### Crystals of three elements: looking for a suitable transverse speed of sound

I looked for one of 15 crystals of three elements with a transverse speed of sound of 1.434 km/s within 0.100 km/s, calculating the candidates one by one with PBE in GPAW. The table below lists each candidate together with its mean atomic mass, known beforehand.

\begin{tabular}{lrr}
\hline
candidate & structure & mean atomic mass (u) \\
\hline
Mg8SiGe3 & Pm-3m & 37 \\
TaNbSi2 & P4/mmm & 83 \\
CsPbCl3 & cubic perovskite & 89 \\
LiInTe2 & I-42d & 94 \\
Hg2As3I & C2/c & 125 \\
AlIn2As3 & I-4m2 & 80 \\
Hg4Te3Se & P-43m & 158 \\
Li2LaPb & Heusler & 90 \\
Mg8Si3Ge & Pm-3m & 29 \\
LaYO3 & P3m1 & 55 \\
NbNiSi & half-Heusler & 60 \\
Nb2BP & P6\_3/mmc & 57 \\
ZnSiAs2 & I-42d & 61 \\
CsPbI3 & cubic perovskite & 144 \\
AlCoCu & half-Heusler & 50 \\
\hline
\end{tabular}

Earlier results for crystals of three elements show that those with a higher mean atomic mass mostly have a lower transverse speed of sound, and I used that to guide the choice.

First up was CsPbCl3, at 1.548 km/s. Too high, so I moved to a crystal with a higher mean atomic mass, namely Li2LaPb (90 u), which gave 1.934 km/s. The result for Li2LaPb moved away from the target, against the rule of thumb, so the mean atomic mass is clearly not all that counts. With the result too high, I turned to LiInTe2, which has a higher mean atomic mass (94 u), and obtained 1.530 km/s. This crystal fits the target, so no further candidates needed checking.